# Search among crystals of four elements for a specified band gap

Among 8 crystals of four elements, the one with a band gap of 2.6 eV, within 0.2 eV, was sought. The band gap was calculated for one candidate at a time with r2SCAN+rVV10 in VASP 6.6.1. Prior to these calculations, the structures were relaxed with PBE.

The candidates are listed below together with their known mean atomic mass.

| candidate | structure | mean atomic mass (u) |
|---|---|---|
| SiGeSn2O8 | Pmmm | 39 |
| Ba2SnPbO6 | P4/mmm | 70 |
| La2TiZnO6 | R-3 | 49 |
| CdNi2Cu2Ge | P-6m2 | 72 |
| NaAlSi2O6 | C2/c | 20 |
| Sc2SiGeO7 | Cm | 28 |
| Ba2ZrTiO6 | Pmm2 | 51 |
| LuRe2SiC | Cmcm | 117 |

In the search, use was made of the tendency, seen in earlier results for crystals of four elements, of a higher mean atomic mass to go mostly with a smaller band gap.

The search was begun with Ba2SnPbO6, for which 0.0 eV was obtained.

This result is too low, so a candidate with a lower mean atomic mass was taken next: Sc2SiGeO7, with a mean atomic mass of 28 u. It gave 5.0 eV.

A straight line through the last two results indicates a mean atomic mass near 48 u. Among those left, La2TiZnO6 (49 u) is nearest and gave 3.5 eV.

Too high a result led to the choice of a crystal with a higher mean atomic mass, namely Ba2ZrTiO6 (51 u), which yielded 2.7 eV.

The search was accordingly concluded, this crystal being the one that was looked for.